We want to know at what biaxial strain in the (001) plane the mean nearest-neighbour distance of K3AuO (Pm-3m) comes to 2.8085 Å, give or take 0.0020 Å. To find out, we run r2SCAN in VASP. Runs can only be done at the following settings: -1.5, -1, -0.5 and 0 %.

The first setting is 0 %, which gives 2.8309 Å. The result so far is too high. Since stretching a crystal usually moves its atoms apart, the next run uses −1 %, which gives 2.8097 Å. That is close enough to 2.8085 Å, and the search ends after two runs.